**Matching a target density within a set of crystals of space group Pmmm**

In this protocol the density of 13 crystals of space group Pmmm is calculated one crystal after the other with MACE-MPA-0 in MACE until one of them reaches 8.114 g/cm³ within 0.300 g/cm³.

To guide the search, we use the mean atomic mass, which is known for each candidate and is shown below.

| candidate | mean atomic mass (u) |
|---|---|
| Y2InN3 | 55.78 |
| Mn2Fe3Co3 | 56.78 |
| Fe2CoNi3Pt2 | 92.11 |
| Ti2CN | 30.44 |
| ZrTi3N4 | 36.36 |
| Zr2TiNbO8 | 37.60 |
| SrSiGePbO6 | 49.15 |
| Al7Cu4Ru | 45.34 |
| CrW3O12 | 49.72 |
| MnCo3Pd2Pt2 | 104.34 |
| Cd3Pb3Te5S | 135.74 |
| BaSrZrTiO6 | 46.00 |
| Y3InN4 | 54.70 |

Among crystals of space group Pmmm, a higher mean atomic mass has in earlier results mostly gone together with a higher density. The search uses this to decide which candidate to try.

The search starts with Ti2CN, whose density is calculated to be 5.118 g/cm³. To raise the value toward the target, a crystal with a higher mean atomic mass is chosen next: Mn2Fe3Co3, at 56.78 u, which gives 8.143 g/cm³. That agrees with the target of 8.114 g/cm³ closely enough, so this is the crystal in question, and the search stops.